The task is to find which of 16 crystals that contain barium has a formation energy of -2.9438 eV/atom, within 0.1000 eV/atom. We calculate the formation energy one candidate at a time with r2SCAN in VASP. The following table gives the volume per atom of the candidates, taken from earlier calculations.

```
candidate               volume per atom (Å³)
Ba2CdSe3 (Pnma)                       31.722
Ba2TiSiO6 (Fm-3m)                     11.748
BaSrGe6 (Fm-3m)                       23.481
Cs2BaSnBr2Cl4 (I4/mmm)                40.612
BaTiO3 (P4mm)                         13.099
Ba2LiReO6 (Fm-3m)                     13.400
BaAgAs (P6_3/mmc)                     27.811
Ba2SrHf4SnO12 (I4/mmm)                14.131
Ba4TiRuO8 (Cmmm)                      15.418
BaZn2AsP (P4mm)                       25.874
Ba3NaN (P6_3/mmc)                     43.608
Ba2TaBiO6 (C2/m)                      15.803
BaLaAuSi3 (Amm2)                      24.379
Ba2TiPbO6 (P4/mmm)                    14.224
BaTi2PbO6 (I4mm)                      12.974
BaAu2Sn2 (P4/nmm)                     26.351
```

Within crystals that contain barium, a larger volume per atom mostly means a higher formation energy, as earlier results show. This trend steers the selection.

First, BaTiO3 yields -3.4546 eV/atom.

Below target. Next comes Ba2TaBiO6, with a larger volume per atom (15.803 Å³), and the result is -2.8090 eV/atom.

The straight line through the two latest results hits the target near a volume per atom of 15.238 Å³. Ba4TiRuO8, at 15.418 Å³, is the nearest remaining choice and returns -2.8447 eV/atom.

This crystal fits the target of -2.9438 eV/atom, and the search stops here.